# Choosing the biaxial strain in its plane that gives WSeS (single layer) a wanted effective electron mass

Using PBEsol+SOC in VASP, we look for the biaxial strain in its plane that brings the effective electron mass of WSeS (single layer) to 0.36 mₑ, within 0.01 mₑ. What we have to work with is a fixed set of settings, namely 0, +0.8, +1.6 and +3.2 %.

First we try 0 %. That gives 0.59 mₑ. The first run lay at the limit of the available settings, and its value is too high. Of the settings left, +0.8 % is taken next. The result is 0.40 mₑ. That moved the right way but not far enough, so we go further, to +1.6 %, and get 0.38 mₑ. Right direction, not enough distance, so we push on to +3.2 %, which gives 0.36 mₑ. That is within the tolerance of the target, so the search stops here.